## Searching among sheets that contain selenium for a chosen electron affinity

Using GPAW with MS2, we calculate the electron affinity of 14 sheets that contain selenium one at a time, until one reaches 3.65 eV within 0.07 eV. All structures had first been relaxed with PBE+D3(BJ), and the calculations were then done on those structures.

The table below summarizes the band gap of each candidate, taken from earlier calculations.

| candidate | form | band gap (eV) |
|---|---|---|
| GaSe | single layer | 2.5 |
| MoSe2 | 4 layers | 1.0 |
| Ga3Te2Se | 2 layers | 1.5 |
| Ga2TeSe | 2 layers | 1.4 |
| HfSeS | 4 layers | 0.6 |
| PtSe2 | single layer | 1.5 |
| ZrSe2 | single layer | 0.6 |
| HfSe2 | 3 layers | 0.5 |
| ScBi2SbTe4Se2 | 2 layers | 0.8 |
| InSe | single layer | 2.0 |
| GeSnSe4 | single layer | 0.4 |
| Bi2Te2Se | single layer | 1.0 |
| Al2SeS | 3 layers | 1.9 |
| GaInSeS | 4 layers | 1.2 |

To choose among the candidates, we use a trend seen in earlier results for sheets that contain selenium: those with a larger band gap mostly show a smaller electron affinity.

We begin with ScBi2SbTe4Se2, which gives 4.51 eV. The result is above the target. We therefore choose a candidate with a larger band gap, namely Ga3Te2Se at 1.5 eV, and obtain 3.69 eV. The result lies within the tolerance, which makes this the crystal sought. No further candidates need to be checked.